Screening of crystals that contain oxygen for a target volume per atom

A volume per atom of 11.72 Å³, within 0.30 Å³, is sought among 8 crystals that contain oxygen. For this purpose, the candidates are calculated individually with VASP 6.6.1 at the PBE+U level.

Known values of the mean atomic mass are collected for every candidate in the table below.

```
candidate	structure	mean atomic mass (u)
NaVRhO4	Pnma	34.41
Mg6MnNiO8	P4/mmm	24.22
Sr2VGaO5	Ima2	41.77
Ni2Te3O8	C2/c	48.32
Sc2Cr2O7	I4_1/amd	27.81
BaCo2Ge2O8	P1	40.65
MgNi4O6	Cmcm	32.28
Na2Mn2Sb2O7	P-3m1	39.34
```

Candidates were chosen with reference to earlier results for crystals that contain oxygen, which show that a higher mean atomic mass mostly goes with a larger volume per atom.

The first candidate is Mg6MnNiO8, for which a volume per atom of 9.81 Å³ is obtained. A crystal with a higher mean atomic mass is required because the result lies below the target. Sc2Cr2O7, with a mean atomic mass of 27.81 u, is calculated next and gives 10.52 Å³. From a linear estimate, a mean atomic mass of about 33.88 u is expected to give the target. The calculation is therefore performed for NaVRhO4 (34.41 u), the closest remaining candidate, giving 10.69 Å³. Since the value is too low, the search moves to a higher mean atomic mass. For Na2Mn2Sb2O7, with 39.34 u, 18.67 Å³ is obtained. A mean atomic mass between 34.41 u and 39.34 u is indicated by the search rule together with the results obtained so far. Since no untried candidate has a mean atomic mass within these bounds, no further calculations were carried out. The closest result, 10.69 Å³, was obtained for NaVRhO4.